Find, with BLYP in SIESTA 5.4.2, the thickness of a film with (010) faces that gives ZrTiPb2O6 (Amm2) an ionisation energy of 5.082 eV within 0.006 eV. The crystal structures were relaxed beforehand with PBEsol. Only the settings 4, 8, 12 and 16 Å are available for runs.

A first run at 16 Å yields 5.096 eV.

With the extreme setting the value is too high, which leaves settings on one side only. 12 Å comes next and gives 5.082 eV.

This lies within the tolerance. Done after two runs.